### Adjusting the pressure to obtain a chosen density for AlSb (zinc blende)

This part of the report searches for the pressure that gives AlSb (zinc blende) a density of 4.260 g/cm³, within 0.007 g/cm³, based on calculations with WC in SIESTA. Only the settings 0, 0.5, 1 and 2 GPa were available for the runs.

A first run was made at 0 GPa and gave 4.182 g/cm³. Physics gives a clear hint here: pressure raises the density. With the value too low, the next setting to try was 0.5 GPa, and it produced 4.218 g/cm³. From a linear estimate based on the last two runs, the target should be reached at about 1.08 GPa. Running at the nearest available setting, 1 GPa, gives 4.256 g/cm³. That is within the tolerance, so this run concluded the search.